Target: a maximum gap near the Fermi level of 1.56 eV, within 0.10 eV. Candidates: 10 point defects in crystals that contain oxygen. Method: PBEsol in GPAW, one candidate per run.

The distance to the site's neighbours of the candidates, from earlier calculations, is listed below.

| candidate | crystal structure | defect | mean distance to neighbours (Å) |
|---|---|---|---|
| HfSnO4 | I4_1md | 12.5% N | 2.139 |
| MgRh2O4 | spinel | Zn-doped, cell of 28 atoms | 2.001 |
| MnGeO3 | R-3 | Bi-doped, cell of 40 atoms | 2.290 |
| MgSnO3 | R-3 | In-doped, cell of 40 atoms | 2.191 |
| SiO2 | I4_1/amd | B-doped, cell of 30 atoms | 1.813 |
| Si3GeO8 | C2 | Al-doped, cell of 24 atoms | 1.748 |
| Al2O3 | C2/m | 8.33% F | 1.952 |
| SrTiO3 | cubic perovskite | 14.3% In | 2.089 |
| Sc2Ti2O7 | C2/m | 16.7% Mg | 2.140 |
| Pb3O4 | P4_2/mbc | Sn-doped, cell of 28 atoms | 2.092 |

Among point defects in crystals that contain oxygen, those with a larger distance to the site's neighbours mostly have a smaller maximum gap near the Fermi level, according to earlier results. The search uses this trend.

For Sc2Ti2O7 with 16.7% Mg, the first candidate, the maximum gap near the Fermi level is 3.58 eV. Too high, so a crystal with a larger distance to the site's neighbours is tried: Bi-doped MnGeO3, at 2.290 Å, which gives 0.73 eV. The last two results suggest, by a linear estimate, a distance to the site's neighbours of about 2.246 Å. In-doped MgSnO3 is closest among those left, at 2.191 Å. It yields 2.36 eV. The search ended without a match. The results so far and the search rule place the wanted distance to the site's neighbours between 2.191 Å and 2.290 Å. No untried candidate falls in that range. The closest result was that of In-doped MgSnO3, at 2.36 eV.